# Finding a chosen Grüneisen parameter among crystals that contain magnesium

Question: which of 14 crystals that contain magnesium has a Grüneisen parameter of 0.6, within 0.1? The Grüneisen parameter is calculated for one candidate at a time, with PET-OMAD-S in UPET 0.3.1.

Known formation energy values for the candidates, from earlier calculations:

<table>
<tr><th>candidate</th><th>structure</th><th>formation energy (eV/atom)</th></tr>
<tr><td>Mg3CdTe4</td><td>Cm</td><td>−0.7130</td></tr>
<tr><td>Ca2MgCd3Sb4</td><td>Cm</td><td>−0.5349</td></tr>
<tr><td>MgGeN2</td><td>I-42d</td><td>−0.6863</td></tr>
<tr><td>MgPbTeSe</td><td>R3m</td><td>−0.7141</td></tr>
<tr><td>MgAu</td><td>CsCl type</td><td>−0.5927</td></tr>
<tr><td>MgCd2S3</td><td>Imm2</td><td>−0.8957</td></tr>
<tr><td>MgCd2Te3</td><td>P3m1</td><td>−0.5275</td></tr>
<tr><td>MgTe</td><td>rock salt</td><td>−0.8311</td></tr>
<tr><td>MgZnAg2</td><td>Heusler</td><td>−0.1717</td></tr>
<tr><td>MgS</td><td>P6_3mc</td><td>−1.4207</td></tr>
<tr><td>MgZnSe2</td><td>R3m</td><td>−0.9250</td></tr>
<tr><td>MgAlAg2</td><td>Heusler</td><td>−0.1981</td></tr>
<tr><td>Mg2HfB6</td><td>R-3m</td><td>−0.3975</td></tr>
<tr><td>Ba2Mg4SbAs3</td><td>Cm</td><td>−0.8861</td></tr>
</table>

For crystals that contain magnesium, earlier results link a higher formation energy with a larger Grüneisen parameter in most cases. Candidates are picked with this in mind.

For MgPbTeSe, taken first, the Grüneisen parameter is 1.8. The result is above target. Next comes MgS, whose formation energy is lower at −1.4207 eV/atom, and it gives 0.4. The result lies below the target. The next candidate therefore has a higher formation energy: MgZnSe2, at −0.9250 eV/atom, which gives 0.6. This crystal fits the target, and the search ends after three runs.